For ZrTiO4 (Cmmm), the strain along [010] under uniaxial stress is sought at which the volume per atom comes to 11.57 Å³, with a tolerance of 0.01 Å³. Each run is a PBEsol calculation in VASP 6.6.1. Calculations are available only at 0, +0.75, +1.5 and +2.25 %.

The initial run is made at +2.25 % and gives 11.74 Å³.

So far the value is too high. It is known that stretching a crystal usually gives it more volume. The next run accordingly used +0.75 % and obtained 11.60 Å³.

This moved toward the target without reaching it. Continuing in the same direction to 0 % gives 11.53 Å³.

Between 0 % and +0.75 % no further setting is available, and neither of their results lies within the tolerance of the target value. The target, 11.57 Å³, would be reached at about +0.43 % on a straight line between them. The closest result is that of +0.75 %, 11.60 Å³.